To find a crystal with a defect formation energy of 1.7 eV, within 0.3 eV, candidates from a set of 15 indium vacancies are calculated one by one. The calculations use PET-OMat-S+D3(BJ) in UPET.

Previous calculations provide the outward shift of the neighbours of each candidate. They are summarised in the table below.

| candidate | crystal structure | defect | mean outward shift of neighbours (Å) |
|---|---|---|---|
| Sc2GaInO6 | R3 | In vacancy, cell of 39 atoms | 0.2 |
| In2BiSbTe6 | – | In vacancy (site 2 of 2), sheet, cell of 19 atoms | -0.4 |
| AlGaIn2N4 | Pc | In vacancy (site 2 of 2), cell of 31 atoms | 0.4 |
| GaInTe2 | P-6m2 | In vacancy, cell of 31 atoms | -0.8 |
| In5As2P2N | R3m | In vacancy (site 2 of 5), cell of 29 atoms | 0.5 |
| GaIn2P3 | P3m1 | In vacancy (site 1 of 2), cell of 23 atoms | -0.3 |
| YSc2InN4 | I-4m2 | In vacancy, cell of 31 atoms | 0.1 |
| AlInO3 | P6_3/mmc | In vacancy, cell of 29 atoms | 0.2 |
| Sc2AlInN4 | P2/m | In vacancy, cell of 31 atoms | 0.0 |
| GaInSe2 | R3m | In vacancy, cell of 27 atoms | 0.0 |
| GaIn3TeSe3 | P3m1 | In vacancy (site 1 of 3), cell of 31 atoms | -0.8 |
| InSe | P-6m2 | In vacancy (site 2 of 2), cell of 31 atoms | -0.8 |
| AlInSbP | R3m | In vacancy, cell of 27 atoms | -0.3 |
| AlIn4As5 | R3m | In vacancy (site 1 of 4), cell of 29 atoms | -0.4 |
| Ga3InP4 | R3m | In vacancy, cell of 31 atoms | -0.4 |

Within indium vacancies, previous results show a link between the two properties: a larger outward shift of the neighbours mostly means a higher defect formation energy. The next candidate is chosen with this in mind. First, the In vacancy in In5As2P2N is calculated. Its defect formation energy is 3.0 eV. Too high, so the next choice is the In vacancy in Sc2GaInO6, whose outward shift of the neighbours is smaller (0.2 Å). The result is 7.7 eV. The In vacancy in Sc2GaInO6 did not follow the rule of thumb: its result lies further from the target. The outward shift of the neighbours is therefore not all that matters. The search goes on. To bring the result down, the search picks a crystal with a smaller outward shift of the neighbours: the In vacancy in GaInTe2 (-0.8 Å). It gives 1.9 eV. This crystal fits the search, and no further candidates are needed.